Target formation energy: a search among crystals that contain gallium

Which of the 10 crystals that contain gallium has a formation energy of -0.404 eV/atom, to within 0.050 eV/atom? The formation energy is calculated for one candidate at a time with PET-OMAD-S in UPET.

For all candidates, the mean atomic mass is available in advance:

| candidate | mean atomic mass (u) |
|---|---|
| AlGaBi2 (P4/mmm) | 128.7 |
| AlGaSbP (Cm) | 62.4 |
| GaIn3SbN3 (Pm) | 72.2 |
| Al3GaSb2As2 (Cmm2) | 68.0 |
| Al4GaIn5Sb10 (Pm) | 98.5 |
| Ga13Ge2 (R-3m) | 70.1 |
| Sc3Ga2N5 (C2/m) | 34.4 |
| Al3Ga5As5P3 (P3m1) | 56.1 |
| Al6GaInN8 (Pm) | 28.7 |
| AlGa4P5 (R3m) | 46.1 |

In earlier results for crystals that contain gallium, crystals whose mean atomic mass is higher mostly have a formation energy that is higher as well. This trend steers the search.

The first candidate is Sc3Ga2N5, with a calculated formation energy of -1.293 eV/atom. The last result is short of the target, so the search moves to Al4GaIn5Sb10, which has a higher mean atomic mass (98.5 u). It returns -0.083 eV/atom. A linear estimate from the last two results suggests a mean atomic mass of roughly 81.5 u. The nearest remaining candidate is GaIn3SbN3, at 72.2 u, which yields 0.157 eV/atom. Against the rule of thumb, GaIn3SbN3 takes the value further from the target. Clearly the mean atomic mass is not all that matters, and the search goes on. As the value exceeds the target, a crystal with a lower mean atomic mass is chosen next. This is AlGa4P5, at 46.1 u, and the result is -0.435 eV/atom. As this falls within the tolerance, the search ends with this crystal after four runs.